Finding the share of S replaced by Se that gives Na5InS4 (P2_1/m) the density I want

The question is at which share of S replaced by Se the density of Na5InS4 (P2_1/m) reaches 2.79 g/cm³, within 0.04 g/cm³, and MACE-MPA-0 calculations in MACE are used to find it. Only 0, 37.5, 50, 87.5 and 100 % are available as settings for the runs.

Starting at 87.5 %, the calculation yields 3.24 g/cm³. The value is above the target. With only one run there is no way to know which direction helps, so a second calculation at 37.5 % follows and yields 2.80 g/cm³. That falls within the tolerance, so no further runs are needed.